Calculations with PBEsol, performed in Quantum ESPRESSO 7.5, are used to locate the thickness of a hydrogen-capped film with (110) faces at which SiSn (zinc blende) has an electron affinity of 3.510 eV, within 0.010 eV. Calculations are available only at the following settings: 6.4, 8.5, 10.6 and 12.7 Å.

A first calculation at 8.5 Å yields 3.406 eV. Because the value is below the target and its trend is not yet known, the next run is placed at 6.4 Å. It gives 3.273 eV. The last step went the wrong way, so the next run is at 10.6 Å, on the other side. It gives 3.510 eV. That meets the target: at 10.6 Å, the value is 3.510 eV, and the search ends after three runs.

All runs mentioned in the preceding account appear in the table below, listed in the order in which they were performed.

| thickness (Å) | electron affinity (eV) |
|---|---|
| 8.5 | 3.406 |
| 6.4 | 3.273 |
| 10.6 | 3.510 |